# Finding the strain along [111] under uniaxial stress that gives C (diamond) a chosen volume per atom

We ask at which strain along [111] under uniaxial stress the volume per atom of C (diamond) reaches 5.51 Å³, within 0.01 Å³, and answer with PBEsol calculations in ABINIT 10.8.3. Here the calculation accepts only a few settings, namely -2.4, -1.2, 0, +1.2 and +2.4 %.

At 0 %, our first run yields 5.63 Å³. So far the result is too high. We know that stretching a crystal usually gives it more volume. This points us to -1.2 %, and the run there gives 5.57 Å³. The last two runs, joined by a straight line, put the target at about -2.4 %. We take -2.4 % as the nearest setting and find 5.51 Å³. With this value inside the tolerance, the search is complete after three runs.